We look among 14 films that contain arsenic for one with an ionisation energy of 4.879 eV, to within 0.040 eV. Each candidate is calculated separately with PBE in VASP 6.6.1.

For each candidate we already have the mean nearest-neighbour distance from previous calculations, as listed here:

<table>
<tr><th>candidate</th><th>crystal structure</th><th>film</th><th>mean nearest-neighbour distance (Å)</th></tr>
<tr><td>Bi4AsTe4I(010)</td><td>C2/m</td><td>8.7 Å</td><td>2.9103</td></tr>
<tr><td>Al4SbAsP2(010)</td><td>Cm</td><td>4.1 Å</td><td>2.3695</td></tr>
<tr><td>Al4SbAs3(11-20)</td><td>R3m</td><td>4.1 Å</td><td>2.4494</td></tr>
<tr><td>Ga3As2N(100)</td><td>I-4m2</td><td>3.8 Å</td><td>2.1692</td></tr>
<tr><td>Al2AsP(11-20)</td><td>P3m1</td><td>7.9 Å</td><td>2.3708</td></tr>
<tr><td>In3SbAsP(100)</td><td>Imm2</td><td>11.1 Å</td><td>2.6567</td></tr>
<tr><td>Al5As4P(11-20)</td><td>R3m</td><td>4.0 Å</td><td>2.3844</td></tr>
<tr><td>PbSbAsO6(11-20)</td><td>P312</td><td>10.4 Å</td><td>1.9283</td></tr>
<tr><td>AlGa2AsP2(11-20)</td><td>P3m1</td><td>5.9 Å</td><td>2.3796</td></tr>
<tr><td>CaCd2As2(11-20)</td><td>P-3m1</td><td>4.5 Å</td><td>2.7444</td></tr>
<tr><td>CdSiAs2(110)</td><td>I-42d</td><td>8.5 Å</td><td>2.4301</td></tr>
<tr><td>Al4InAs2P3(11-20)</td><td>R3m</td><td>8.0 Å</td><td>2.3931</td></tr>
<tr><td>ZnAs(010)</td><td>Pbca</td><td>7.3 Å</td><td>2.4638</td></tr>
<tr><td>Ga3SbAs2(010)</td><td>Imm2</td><td>18.8 Å</td><td>2.5196</td></tr>
</table>

We rely on a trend seen earlier for films that contain arsenic: where the mean nearest-neighbour distance is larger, the ionisation energy is mostly lower. This helps decide which candidate comes next. Starting with In3SbAsP(100), we obtain 4.646 eV. Since the value is too low, the next choice is ZnAs(010), whose mean nearest-neighbour distance of 2.4638 Å is smaller. It yields 4.881 eV. That meets the requirement, and this crystal is the one the search was after. The search took two runs.